We calculate the density of states near the Fermi level of 10 crystals that contain titanium one by one with PBE in CP2K until one reaches 0.37 states/eV per atom within 0.03 states/eV per atom. For the structures, we rely on a prior relaxation with PBEsol.

Each candidate comes with a known mean atomic mass, collected in the table below.

| candidate | structure | mean atomic mass (u) |
|---|---|---|
| Hf2Ti2NbN5 | Imm2 | 62 |
| TiNb | Pmmn | 70 |
| Ti2CN | P4/mmm | 30 |
| Ti3TaSi3Ge | Pm | 60 |
| ZrTi3Si3Ge | Pm | 49 |
| TiP | P6_3/mmc | 39 |
| Ti2W3 | C2/m | 129 |
| TiCr3Si4 | R3 | 40 |
| Ca2TiMoO6 | P4/mmm | 32 |
| TiMoSi2Ge2 | C2 | 58 |

The choice follows a trend from earlier results for crystals that contain titanium: where the mean atomic mass is higher, the density of states near the Fermi level is mostly higher as well.

The first candidate is Ti3TaSi3Ge, and its density of states near the Fermi level comes out as 0.59 states/eV per atom. The value exceeds the target, so we move to TiCr3Si4, whose mean atomic mass of 40 u is lower. It gives 0.69 states/eV per atom. With TiCr3Si4, the search moves away from the target instead of toward it, so the mean atomic mass is not the only factor. We continue with Ca2TiMoO6, whose mean atomic mass is lower at 32 u, because the last result is too high. This yields 0.24 states/eV per atom. The result is too low. A higher mean atomic mass points to TiP, with 39 u, and the calculation gives 0.36 states/eV per atom. This crystal meets the target of 0.37 states/eV per atom, and the search stops.